For Sr2TiRuO6 (P4/mmm), the pressure is to be found at which the density comes to 5.822 g/cm³ ± 0.009 g/cm³. Each setting is calculated with PBE in the unnamed plane-wave code. We can perform runs at 0, 2, 4 and 6 GPa, but at no other settings.

Run 1 is made at 0 GPa. It gives 5.698 g/cm³.

Because pressure raises the density, a result that is too low tells us which side to search next. The protocol takes 4 GPa and obtains 5.825 g/cm³.

This meets the target of 5.822 g/cm³: at 4 GPa the value is 5.825 g/cm³. The search took two runs.